Using PBE+D3(BJ) in the unnamed plane-wave code, I looked for the strain along [11-20] under uniaxial stress at which the volume per atom of TaWSe3S (P3m1) equals 19.538 Å³ to within 0.020 Å³. Only the following settings could be computed: -3, -2, -1 and 0 %.

I began with 0 %, which gives 19.935 Å³. So far the value was too high. It is well established that stretching a crystal usually gives it more volume, so the next setting to try was −1 %, and it gave 19.806 Å³.

A straight line through the last two runs reaches the target at about −3.1 %. The nearest setting available is −3 %, and it gives 19.541 Å³. That result lies within the tolerance, so three runs were all it took.